This search goes through 15 crystals of space group Cm, calculating one formation energy at a time with PET-OMat-S+D3(BJ) in UPET, until one comes within 0.030 eV/atom of −0.339 eV/atom.

The table below collects the volume per atom of the candidates, taken from earlier calculations.

<table>
<tr><th>candidate</th><th>volume per atom (Å³)</th></tr>
<tr><td>ZnGaCuSe3</td><td>22.05</td></tr>
<tr><td>Ga4TeSe3</td><td>25.91</td></tr>
<tr><td>GaIn4AsP4</td><td>24.93</td></tr>
<tr><td>ZnHg3Se4</td><td>27.67</td></tr>
<tr><td>Al2Ga3InN6</td><td>11.77</td></tr>
<tr><td>Al2GaInAs2P2</td><td>22.74</td></tr>
<tr><td>Mg5PbTeSe4S</td><td>28.18</td></tr>
<tr><td>Al3SbAsP</td><td>23.76</td></tr>
<tr><td>AlIn4Sb3As2</td><td>31.07</td></tr>
<tr><td>Zn3HgSe4</td><td>24.28</td></tr>
<tr><td>Na4SeS5</td><td>20.63</td></tr>
<tr><td>In3Se2S</td><td>28.28</td></tr>
<tr><td>ZrSiGeN4</td><td>11.01</td></tr>
<tr><td>In2BiSbTe6</td><td>31.08</td></tr>
<tr><td>In3SbAsP</td><td>29.52</td></tr>
</table>

We can narrow the search with a trend seen in earlier results for crystals of space group Cm: those with a larger volume per atom mostly also have a higher formation energy.

For ZnGaCuSe3, the first candidate, the calculated formation energy is −0.489 eV/atom.

The value lies below the target. We therefore choose a crystal with a larger volume per atom, namely GaIn4AsP4 (24.93 Å³), which gives −0.210 eV/atom.

The linear estimate from the last two results is a volume per atom of about 23.60 Å³. The closest remaining candidate is Al3SbAsP, with 23.76 Å³, and it yields −0.315 eV/atom.

This result meets the tolerance, so this crystal is the one we wanted.